I search for the share of Mo replaced by W at which the band gap of MoPBr (single layer) comes to 0.335 eV, accepting a deviation of 0.006 eV. Each run is a PBE calculation in GPAW 26.7.0. Only the following settings can be computed: 0, 25, 50, 75 and 100 %.

The first run, at 50 %, gives 0.286 eV.
This is too low, and one run does not tell me which way to go, so I try 75 %. It gives 0.317 eV.
From the last two points, a straight line gives roughly 90 %. The closest setting I can use is 100 %, and it gives 0.332 eV.
I am now within the tolerance of the target and stop after three runs.